### Searching among crystals that contain osmium for a crystal with a set elastic constant C13

Using PET-OMAD-S in UPET 0.3.1, I calculate the elastic constant C13 of 13 crystals that contain osmium one at a time until one reaches 94.03 GPa within 6.00 GPa.

For each candidate, the volume per atom from earlier calculations is:

```
candidate   structure  volume per atom (Å³)
ScOs2        P6_3/mmc                  16.3
In3Os        P4_2/mnm                  22.2
Zn4GaAuOs2       R-3m                  14.0
LaOs2Si2       I4/mmm                  17.6
OsO2           rutile                  10.5
LiOsO3            R3c                   9.7
OsB2         P6_3/mmc                   8.9
ZrOs2        P6_3/mmc                  16.5
MgZn4GaOs2       R-3m                  14.0
Al2Os          I4/mmm                  13.8
MgZrOs2C4        P4mm                  11.9
Zn4GaHgOs2       R-3m                  14.4
Zn4GaCdOs2       R-3m                  14.3
```

Earlier results for crystals that contain osmium show that those with a larger volume per atom mostly have a smaller value of elastic constant C13. I use this to choose the next candidate. The search begins with LiOsO3. Its elastic constant C13 is 128.15 GPa. That is too high, so I take a crystal with a larger volume per atom next: OsO2, whose volume per atom is 10.5 Å³. It gives 217.86 GPa. The rule of thumb fails for OsO2: its result is further from the target. So the volume per atom does not settle it, and I keep searching. To lower the result, a candidate with a larger volume per atom was selected, namely ZrOs2 (16.5 Å³). It gave 201.50 GPa. Above the target. A crystal with a larger volume per atom comes next, In3Os with 22.2 Å³, giving 77.96 GPa. That is too low, so I take a crystal with a smaller volume per atom next: LaOs2Si2, whose volume per atom is 17.6 Å³. It gives 94.00 GPa. That matches the target of 94.03 GPa within the tolerance, and I stop after five runs.